### Determining the pressure that yields a target band gap in CsScTl2F6 (I4/m)

This section seeks the pressure for which CsScTl2F6 (I4/m) attains a band gap of 6.053 eV, allowing a deviation of 0.020 eV. The band gap is calculated with r2SCAN0 using VASP. Prior to these calculations, the crystal structures were relaxed with r2SCAN. Runs were possible at 0, 2, 4 and 8 GPa only, and the discussion below is confined to these settings.

A first run is made at 0 GPa, yielding 6.325 eV.

The value obtained at the extreme setting used first is too high. This leaves only the settings on one side to be examined, beginning with 4 GPa, for which the calculation gives 6.044 eV.

With this result, the target of 6.053 eV is met within the tolerance, and the search concludes after two runs.